Which of the crystals of four elements has the wanted elastic constant C13

Aim: among 9 crystals of four elements, find one with an elastic constant C13 of 171.42 GPa, within 5.00 GPa. Candidates are calculated one by one with SevenNet-l3i5 in SevenNet. From earlier calculations, the candidates have the following values of volume per atom.

| candidate | volume per atom (Å³) |
|---|---|
| Ga2In2SbAs3 (R3m) | 28.326 |
| La2TiNiO6 (P4/mmm) | 12.185 |
| Ta3VCN3 (P3m1) | 10.547 |
| Ni3Pt2MoSi6 (P4mm) | 13.240 |
| HgSiSnO (R3m) | 23.870 |
| Ga3InCd2O8 (R-3m) | 12.540 |
| Zr2HfPb3O9 (P3m1) | 15.078 |
| Zr2HfGeSe8 (P-42m) | 23.957 |
| Ca2ZrTiO6 (P4/mmm) | 13.086 |

For crystals of four elements, earlier results link a larger volume per atom with a lower elastic constant C13 in most cases. That trend steers the choice of candidate. The first candidate is Ga2In2SbAs3, with an elastic constant C13 of 31.49 GPa. Since the value is too low, Ta3VCN3 is chosen for its smaller volume per atom of 10.547 Å³. Its result is 171.77 GPa. This crystal is the one sought. The search is complete after two runs.